The question addressed is at which share of In replaced by Ga the lattice parameter b of Al2In3As4P (Cm) reaches 3.9837 Å, within 0.0090 Å. This is answered by PET-OMAD-S calculations in UPET 0.3.1. For this question, results can be obtained at 0, 33.3, 66.7 and 100 % only.

A first run was made at 0 %, giving 4.1548 Å. Since the first run, at an extreme setting, gave a value that was too high, the settings on one side only are left. The next run is made with 33.3 %, giving 4.0848 Å. According to a straight line through the last two points, the target lies at about 81 %. A run at the nearest setting, 66.7 %, yielded 4.0295 Å. A linear estimate from the last two runs places the target near 94 %. The closest available setting is 100 %, where 3.9782 Å was obtained. With 3.9782 Å at 100 %, the target is reached within the tolerance after four runs.

For reference, the runs are tabulated below in the sequence in which they were performed.

| share replaced (%) | b (Å) |
|---|---|
| 0 | 4.1548 |
| 33.3 | 4.0848 |
| 66.7 | 4.0295 |
| 100 | 3.9782 |